We look for an electronic permittivity of 5.64, to within 0.10, among 10 crystals that contain oxygen, calculating the candidates one by one with LDA in the unnamed code. From earlier calculations, the band gap of each candidate is already known, and the table below lists these values.

\begin{tabular}{lr}
\hline
candidate & band gap (eV) \\
\hline
YScV2O8 (I-4) & 2.5 \\
GaCuO2 (P6\_3/mmc) & 1.2 \\
ZrTiO4 (I-4m2) & 2.3 \\
WTeO6 (R-3) & 2.1 \\
CeO2 (fluorite) & 2.0 \\
HfTiO4 (P4/mmm) & 1.3 \\
ZrO2 (I4\_1/amd) & 3.9 \\
ScAlO3 (P6\_3/mmc) & 4.0 \\
LiGaO2 (P6\_3/mmc) & 2.9 \\
SnSiO4 (Cmmm) & 2.4 \\
\hline
\end{tabular}

Earlier results for crystals that contain oxygen show that those with a larger band gap mostly have a lower electronic permittivity, and we use this to guide the choice.

1. The first candidate is GaCuO2, and its electronic permittivity comes out as 5.99.
2. To bring the result down, we choose HfTiO4, whose band gap is larger at 1.3 eV. The calculation gives 7.69.
3. With HfTiO4, the result went away from the target, contrary to the rule of thumb. Clearly the band gap is not the whole story, but we continue. To bring the result down, we choose YScV2O8, whose band gap is larger at 2.5 eV. The calculation gives 5.67.

With this result inside the tolerance, the search has found its crystal after three runs.